Target: a bulk modulus of 125.82 GPa, within 4.00 GPa. Candidates: 9 crystals that contain tin. Each is calculated in turn with PW91 in VASP. From earlier calculations, the candidates have the following values of formation energy.

```json
[
  {"candidate": "SrSn2PbO6 (Fm-3m)", "formation energy (eV/atom)": -1.87},
  {"candidate": "Si7Ge8Sn (P-4m2)", "formation energy (eV/atom)": 0.06},
  {"candidate": "Si6GeSn (R3m)", "formation energy (eV/atom)": 0.08},
  {"candidate": "SrCaSn2O6 (Fm-3m)", "formation energy (eV/atom)": -2.23},
  {"candidate": "TiNiSn (half-Heusler)", "formation energy (eV/atom)": -0.54},
  {"candidate": "SnPbSe2 (P4/mmm)", "formation energy (eV/atom)": -0.52},
  {"candidate": "SiSn2Pb (P-4m2)", "formation energy (eV/atom)": 0.22},
  {"candidate": "Si6SnPb (R3m)", "formation energy (eV/atom)": 0.24},
  {"candidate": "GeSn4C3 (P-43m)", "formation energy (eV/atom)": 0.78}
]
```

For crystals that contain tin, earlier results indicate that the bulk modulus is mostly lower where the formation energy is higher. The search uses this to decide which candidate to try.

The search starts with Si7Ge8Sn. The result is 70.22 GPa.

This is too low. The next candidate is SrSn2PbO6, whose formation energy is lower, at −1.87 eV/atom. It gives 150.69 GPa.

This is too high. The next candidate is TiNiSn, whose formation energy is higher, at −0.54 eV/atom. It gives 124.55 GPa.

This crystal meets the target. Done.